Reaching a set density in KLaSn2O6 (P4/mmm) by changing the strain along [100] under uniaxial stress

For KLaSn2O6 (P4/mmm), which strain along [100] under uniaxial stress brings the density to 6.18 g/cm³, within 0.01 g/cm³? We calculate it with vdW-DF-cx, using SIESTA. The available runs are at -2.4, -1.2, 0, +1.2 and +2.4 % only.

We start at 0 % and get 6.13 g/cm³. So far the result is too low. The physics helps here: stretching a crystal usually lowers its density. Following that, we run -1.2 % and obtain 6.17 g/cm³. This is close enough to 6.18 g/cm³, within the tolerance. The search ends after two runs.